Here is how I searched 10 crystals of four elements for a maximum zone-centre phonon frequency without LO shift of 628.86 cm⁻¹, within 20.00 cm⁻¹. The runs used SevenNet-l3i5 in SevenNet, one candidate at a time. Below is what earlier calculations give for the volume per atom of each candidate.

| candidate | volume per atom (Å³) |
|---|---|
| Co2NiRhP2 (P-62m) | 11.6 |
| PdPtSiGe (Pmn2_1) | 16.1 |
| Gd2MnFeSi2 (P-4m2) | 18.3 |
| RbLaSn2O6 (P4/mmm) | 14.0 |
| Li4ZrS3O (Cmc2_1) | 18.0 |
| Hf4W2C3N3 (Pm) | 11.5 |
| CdPbSeS (P4/mmm) | 25.6 |
| CuAgGeS3 (Cm) | 20.8 |
| FeCu2MoSb2 (P4mm) | 16.6 |
| Al2GaInO6 (R3) | 10.1 |

The choice follows a trend seen for crystals of four elements: where the volume per atom is larger, the maximum zone-centre phonon frequency without LO shift is mostly lower.

PdPtSiGe came first, with a result of 358.81 cm⁻¹. That is too low, so I picked a crystal with a smaller volume per atom: Al2GaInO6, at 10.1 Å³. It gave 670.00 cm⁻¹. Drawing a straight line through the last two points gives a volume per atom of roughly 10.9 Å³. Hf4W2C3N3, at 11.5 Å³, is the nearest one left. It gave 636.31 cm⁻¹. That matches 628.86 cm⁻¹ within the tolerance. This is the one. It took three runs.